Using PET-OMat-S in UPET, we look for the strain along [0001] under uniaxial stress at which the density of SrGaSnH (P3m1) comes to 5.021 g/cm³, with a tolerance of 0.008 g/cm³. Our runs are limited to the settings 0, +1.5, +3 and +4.5 %.

We begin with a run at +4.5 %, which gives 4.970 g/cm³.

So far the result is too low. We know that stretching a crystal usually lowers its density. This points to +1.5 %, which yields 5.075 g/cm³.

A linear estimate from the last two points puts the target at about +3.0 %. The closest setting available is +3 %, and it yields 5.022 g/cm³.

This meets the target of 5.021 g/cm³ within the tolerance, and the search finishes after three runs.